Our target is a transverse strain of -0.3 % for TaBiSe2S2 (Cm), within 0.1 %. We vary the strain along [010] under uniaxial stress and calculate each setting with PBE+D3(BJ) in VASP. Runs are available at -3, -1.5, +1.5 and +3 % and at no other setting, so the answer must be one of these.

We start with +3 % and obtain -0.7 %.

So far the result is too low. We know that a crystal that is stretched in one direction usually shrinks across it. This points us to -1.5 %, and the run there gives 0.4 %.

The last two runs, joined by a straight line, put the target at about +1.4 %. We take +1.5 % as the nearest setting and find -0.4 %.

We are now within the tolerance, so no further run is needed. The search takes three runs in total.